**Sc4AlN5 (I4/mmm): determination of the strain along [100] under uniaxial stress required for a specified volume per atom**

This memo sets out a search for the strain along [100] under uniaxial stress giving Sc4AlN5 (I4/mmm) a volume per atom of 10.655 Å³ within 0.010 Å³, using SevenNet-l3i5+D3(BJ) calculations in SevenNet. Calculations can only be run at the following settings: -2, -1, 0, +1 and +2 %.

Starting at 0 %, the value obtained is 10.720 Å³.

With the current result too high, the search moves to -1 %, because stretching a crystal usually gives it more volume. The new value is 10.661 Å³. That is close enough to the target, and the search stops at this point.